Finding the share of W replaced by Mo that gives WO3 (ReO3 type) a chosen maximum zone-centre vibration frequency

Using PBEsol in VASP 6.6.1, I searched for the share of W replaced by Mo at which WO3 (ReO3 type) has a maximum zone-centre vibration frequency of 996.0 cm⁻¹, with a tolerance of 7.0 cm⁻¹. The calculations were limited to the settings 0, 33.3, 66.7 and 100 %. Any answer therefore refers to one of these values rather than to a point in between.

At 66.7 %, the first calculation gives 1011.8 cm⁻¹.

This is too high, and one run does not show which way to go, so a second run was made at 100 %. It gives 974.8 cm⁻¹. The search found no setting within the tolerance. The results for 66.7 % and 100 %, which are neighbours, lie on either side of the target of 996.0 cm⁻¹. Of these, 66.7 % is closer, with 1011.8 cm⁻¹. By linear interpolation, the target would be reached at about 81 %.